The question here is which biaxial strain in the (001) plane brings the density of W5Mo2 (Fmmm) to 16.664 g/cm³, within 0.060 g/cm³. We answer it with PET-OMat-S calculations in UPET 0.3.1. The choice is limited to the settings that can actually be calculated, namely -3, -1.5, 0, +1.5 and +3 %.

We start at 0 % and get 16.407 g/cm³. The value so far is too low. Since stretching a crystal usually lowers its density, the next setting to try is -3 %, which gives 16.994 g/cm³. A linear estimate from the last two runs points to about -1.3 %. The nearest setting we can use is -1.5 %, and it gives 16.694 g/cm³. With this result inside the tolerance, the search is complete after three runs.

The following table gathers the runs from start to finish, in the order they were made.

| strain (%) | density (g/cm³) |
|---|---|
| 0 | 16.407 |
| -3 | 16.994 |
| -1.5 | 16.694 |